## A screen of crystals of space group C2 by minimum direct gap

To find a crystal with a minimum direct gap of 1.34 eV within 0.20 eV among 15 crystals of space group C2, candidates are calculated one after another with r2SCAN in VASP. Geometries come from a separate, earlier relaxation with PBEsol. Known values of mean atomic mass for the candidates are as follows.

\begin{tabular}{lr}
\hline
candidate & mean atomic mass (u) \\
\hline
YScSi2O7 & 27.5 \\
HfSiGe2O8 & 40.0 \\
TiSi2O6 & 22.2 \\
PtSn3Se2S6 & 75.1 \\
HfSi2O6 & 36.7 \\
SiO2 & 20.0 \\
LiAl4Cu3O8 & 27.1 \\
Zn6Te5Se & 92.4 \\
SiSnSe4 & 77.1 \\
WSnS5 & 66.1 \\
LiIn5Te8 & 114.4 \\
HfTi2O6 & 41.1 \\
AuSbP2O7 & 44.8 \\
ZnIn2Te2Se2 & 101.2 \\
ZrSi2O6 & 27.0 \\
\hline
\end{tabular}

Earlier results for crystals of space group C2 show that those with a higher mean atomic mass mostly have a smaller minimum direct gap, and this guides the choice of candidates.

First, TiSi2O6 is calculated, giving a minimum direct gap of 4.82 eV. The next candidate, PtSn3Se2S6, has a higher mean atomic mass of 75.1 u, chosen because the last result was too high. Its result is 1.16 eV. This crystal is the one sought, which ends the search after two runs.